# Finding the pressure that gives YAgSO (I-4m2) the mean nearest-neighbour distance I want

The question is at which pressure the mean nearest-neighbour distance of YAgSO (I-4m2) reaches 2.4750 Å, within 0.0020 Å, and PBE calculations in the unnamed plane-wave code are used to find it. The choice is restricted to 0, 2, 4 and 6 GPa, since those are the only settings at which runs can be made.

The search begins at 0 GPa, which gives 2.4899 Å. The value so far is too high, and since pressure usually brings the atoms closer together, the next setting to try is 2 GPa, which gives 2.4763 Å. This is close enough to the target of 2.4750 Å, and the search ends after two runs.